Which of the 10 point defects in crystals that contain mercury has a change in volume per atom of 1.20 %, within 0.20 %? To answer this, candidates were calculated one after another with PBEsol in CP2K 2026.2. Values of distance to the site's neighbours for each candidate, taken from earlier calculations, are listed below.

| candidate | crystal structure | defect | mean distance to neighbours (Å) |
|---|---|---|---|
| Cd3Hg3Te4Se2 | Cm | I-doped, cell of 24 atoms | 3.117 |
| HgS | zinc blende | 3.7% Cl | 2.876 |
| CdHgS2 | P6_3mc | Se-doped, cell of 32 atoms | 2.636 |
| CdHg4Te5 | I-4m2 | Ag-doped, cell of 30 atoms | 2.752 |
| HgTe | zinc blende | Cu-doped, cell of 32 atoms | 2.574 |
| CdHg2Te3 | C2 | 8.33% Bi | 2.839 |
| HgZnTe2 | R3m | Al-doped, cell of 28 atoms | 2.708 |
| Cd3Hg3SeS5 | P3m1 | 20% Bi | 2.932 |
| CdHgTeSe | Pmm2 | 12.5% Br | 2.985 |
| CdHgTeS | P-4m2 | 25% Ga | 2.519 |

In previous work on point defects in crystals that contain mercury, crystals with a larger distance to the site's neighbours were found for the most part to have a larger change in volume per atom. This observation informed the order in which candidates were examined. The initial candidate was CdHg2Te3 with 8.33% Bi, whose change in volume per atom came out at 0.04 %. To raise the value, a candidate with a larger distance to the site's neighbours was selected. Cd3Hg3SeS5 with 20% Bi, with 2.932 Å, gave 5.94 %. A straight line through the last two results places the target at a distance to the site's neighbours of about 2.857 Å. Of the remaining candidates, HgS with 3.7% Cl (2.876 Å) comes closest, and it gave 1.12 %. This crystal thus satisfies the target of 1.20 % and concludes the search.